## The biaxial strain in the (001) plane at which NaCrN2 (I-42d) has the wanted volume per atom

Which biaxial strain in the (001) plane puts the volume per atom of NaCrN2 (I-42d) at 13.339 Å³, within 0.020 Å³? Calculations with PBE in VASP 6.6.1 settle it. Runs are only available at -1.6, -0.8, 0, +0.8 and +1.6 %.

At 0 % the result is 13.523 Å³.

So far the result is too high. Because stretching a crystal usually gives it more volume, the setting moves to -1.6 %, which gives 13.342 Å³. This is within the tolerance, and the search is done.